**How the biaxial strain in the (0001) plane sets the minimum direct gap of Zn6Te2SeS3 (P3m1)**

Our target is a minimum direct gap of 0.22 eV for Zn6Te2SeS3 (P3m1), within 0.01 eV, and the setting to vary is the biaxial strain in the (0001) plane. Each run is a PBEsol calculation in VASP 6.6.1. The choice is limited, as the calculations can be carried out only at -1.6, -0.8, 0, +0.8 and +1.6 %.

Starting at 0 %, we obtain 0.32 eV. That is too high, and a single run does not show which way to go, so a second is made at -0.8 %. It gives 0.28 eV. The linear estimate from the two latest runs is about -2.00 %. Running at -1.6 %, the nearest possible setting, gives 0.23 eV. That is within the tolerance, so the search stops here.